Target: a bulk modulus of 51.3 GPa ± 0.8 GPa for AlGaIn2Sb4 (Pmm2). Runs with LDA in VASP 6.6.1 vary the share of Sb replaced by As until the target is met. Runs are possible only at 0, 25, 50, 75 and 100 %.

The first run, at 100 %, gives 66.9 GPa. The opening run takes an extreme setting. Its value comes out too high, so only the settings on one side stay in play. Next is 50 %, which gives 56.9 GPa. The last two runs, joined by a straight line, point to about 22 %. The next run, at 25 %, the nearest available setting, gives 53.0 GPa. The last step went the right way but not far enough, so the next run goes on to 0 %. It gives 51.0 GPa. The result is close enough to the target of 51.3 GPa. The search stops here. Between the runs, an interpolation puts exactly 51.3 GPa at about 3.7 %.